This page records a search for the thickness of a film with (110) faces that gives MgAu (CsCl type) a work function of 4.186 eV, within 0.010 eV. All runs were made with PBEsol in VASP 6.6.1. Runs can be performed at the following settings only: 4.6, 9.2, 13.8 and 18.4 Å.

A starting run at 9.2 Å yields 4.070 eV. The value is too low. Since the direction is not yet known, 13.8 Å is tried next, and 4.125 eV is obtained. The direction was right, but the step was too short. A run further on, at 18.4 Å, gives 4.185 eV. With this, the target of 4.186 eV is met within the tolerance, and the search is ended.

The table below lists every run described above, in the order in which it was performed.

```
thickness (Å)  work function (eV)
9.2                         4.070
13.8                        4.125
18.4                        4.185
```